## Finding the right share of N replaced by Se for the lattice parameter c of MgSiN2 (Pna2_1)

The aim was a lattice parameter c of 5.100 Å for MgSiN2 (Pna2_1), within 0.007 Å, by adjusting the share of N replaced by Se. All runs were MACE-MPA-0 calculations in MACE. The calculations can only be run at 0, 3.12, 6.25 and 12.5 %.

At 0 %, the starting point, the result was 5.022 Å.

The first run used a setting at one end of the range, and its result was too low. That leaves only the settings on one side, so I tried 6.25 % next, which gave 5.101 Å. That falls within the tolerance, so no further runs were needed.